## Biaxial strain in the (0001) plane as a handle on the in-plane stress of MgI2 (CdI2 type)

For MgI2 (CdI2 type), we want the biaxial strain in the (0001) plane that gives an in-plane stress of −0.611 GPa within 0.100 GPa. Calculations with PBE+D3(BJ) in GPAW settle this. Runs are possible only at the following settings: -2, -1, +1 and +2 %.

At −2 %, the first result is −1.315 GPa. The value so far is too low. Since more stretching needs more tensile stress, the next run uses −1 %, which gives −0.626 GPa. This meets the target of −0.611 GPa within the tolerance, so no further runs are needed. In total the search took two runs.